## Setting the shear modulus of Nb (bcc) by share of Nb replaced by Ta

At which share of Nb replaced by Ta does the shear modulus of Nb (bcc) come to 27.3 GPa, within 0.5 GPa? Calculations with PET-MAD-S 1.6 in UPET 0.3.1 answer this. The set of permitted settings is 0, 25, 50, 75 and 100 %. Runs outside this set are not possible.

At 100 %, the first result is 35.8 GPa.

The extreme setting used first gave a value above the target, so the search continues on one side only, with 75 %. The result is 27.4 GPa. This satisfies the tolerance, so no further runs are needed. Total: two runs.